The question was which of 10 crystals that contain zirconium had a transverse speed of sound of 4.82 km/s, within 0.07 km/s. We calculated the transverse speed of sound one candidate at a time, with HSE06 in VASP 6.6.1.

The table shows the mean nearest-neighbour distance of the candidates, as found in earlier calculations.

```
candidate      structure  mean nearest-neighbour distance (Å)
ZrSiSe4         I4_1/amd                                2.348
ZrSiS4          I4_1/amd                                2.200
MgZrAlIr           F-43m                                2.773
ZrHfSiGeO8         I-4m2                                1.753
Ba2ZrTiO6           P4mm                                2.135
ZrSiGeSnO8         I-4m2                                1.755
ZrIrSb      half-Heusler                                2.729
ZrSiO4          I4_1/amd                                1.708
Ba2ZrTiO6          Fm-3m                                2.174
Zr2SiGeO8          I-4m2                                1.755
```

For crystals that contain zirconium, earlier data linked mean nearest-neighbour distance and transverse speed of sound. A larger mean nearest-neighbour distance mostly came with a lower transverse speed of sound. That guided which candidate we tried.

A first calculation on MgZrAlIr gave a transverse speed of sound of 2.89 km/s.

Below the target. A crystal with a smaller mean nearest-neighbour distance was needed. We took ZrHfSiGeO8 (1.753 Å), which gave 4.08 km/s.

That was too low. So a crystal with a smaller mean nearest-neighbour distance came next: ZrSiO4, with 1.708 Å. It gave 4.81 km/s.

This crystal met the target of 4.82 km/s. The search ended.